The question here is at which biaxial strain in its plane the mean nearest-neighbour distance of WSeS (single layer) reaches 2.435 Å, within 0.001 Å. We answer it with SCAN calculations in VASP 6.6.1. Only a fixed set of settings is available for runs, namely -1, 0, +1 and +2 %.

Starting at 0 %, we get 2.441 Å.

Given that stretching a crystal usually moves its atoms apart, and with the last value too high, the search moves on to −1 %. That run gives 2.435 Å.

With that, the result is inside the tolerance and no further runs are needed.